The question addressed is at which biaxial strain in the (100) plane the volume per atom of HfTiO4 (I-4m2) comes to 12.62 Å³, within 0.02 Å³. It is answered with PBE calculations in VASP 6.6.1. The available settings are limited to -3, -2, -1 and 0 %.

At 0 %, a value of 12.93 Å³ is obtained in the first run. The value obtained so far is too high. Since stretching a crystal usually gives it more volume, -2 % was run next, and 12.62 Å³ was obtained. The result is close enough to 12.62 Å³, so the search is ended. In total, two runs were made.